Which of 10 crystals of space group Pm has a bulk modulus of 57.4 GPa, within 5.0 GPa? Candidates were calculated one at a time with SevenNet-0 in SevenNet.

The candidates, with their volume per atom from earlier calculations, were as follows.

```
candidate    volume per atom (Å³)
Zr4Pt3RuSi4                16.549
Ni3PdSiGe3                 14.009
Zr2TaWSi4                  16.207
Al3GaIn4N8                 13.363
Cd4Hg4SeS7                 27.147
Ga3In3SbAs5                27.690
NiPdPt2Si4                 14.505
PdRu3SiGe3                 15.214
Cu3Ag3Sn2                  16.973
Lu3InO6                    14.119
```

The candidates were ordered using earlier results for crystals of space group Pm: in those, a larger volume per atom mostly meant a lower bulk modulus.

For Zr4Pt3RuSi4, the first candidate, the bulk modulus came out as 178.6 GPa. The value was above the target. A larger volume per atom was needed, and Ga3In3SbAs5, at 27.690 Å³, gave 45.2 GPa. From the last two results, a linear estimate placed the target near a volume per atom of 26.671 Å³. The candidate closest to this, Cd4Hg4SeS7 with 27.147 Å³, gave 48.7 GPa. Being too low, the result pointed to a smaller volume per atom. Cu3Ag3Sn2 (16.973 Å³) was calculated next and gave 91.2 GPa. The search ended without a match. From the results so far and the rule that guided the search, the wanted crystal was expected to have a volume per atom between 16.973 Å³ and 27.147 Å³, but none of the untried candidates fell in that range. The closest result was that of Cd4Hg4SeS7, at 48.7 GPa.